Search over share of S replaced by O for the lattice parameter a of NaCu4S4 (P-3m1)

The aim was a lattice parameter a of 3.241 Å for NaCu4S4 (P-3m1), with a tolerance of 0.030 Å, reached by varying the share of S replaced by O. All runs were done in MACE at the MACE-MPA-0 level. Runs were available for 0, 25, 50, 75 and 100 %, and only for these.

At 0 %, the starting point, the result was 3.842 Å.

The first run used a setting at one end of the range and gave a value that was too high. The search therefore moved to the only side left and tried 50 %, which gave 3.655 Å.

A further step in the same direction, to 100 %, gave 3.225 Å.

The result lay within the tolerance of the target, so no further runs were made.

An interpolation between the runs placed exactly 3.241 Å near 98.1 %.